# Al3InN4 (P-43m): adjusting pressure to reach a required mean nearest-neighbour distance

In this example, runs with PET-MAD-S 1.6 in UPET 0.3.1 are made at different settings of pressure until the mean nearest-neighbour distance of Al3InN4 (P-43m) lies within 0.001 Å of 1.935 Å. For this question, the available settings are 0, 1.5, 3 and 4.5 GPa only.

We begin at 0 GPa, which yields 1.939 Å. Result so far: too high. Physical basis for the next step: pressure usually brings the atoms closer together. Next setting: 1.5 GPa, giving 1.934 Å. This meets the target: at 1.5 GPa, the value is 1.934 Å. The search took two runs. By interpolation between the runs, the exact target of 1.935 Å would lie at about 1.20 GPa.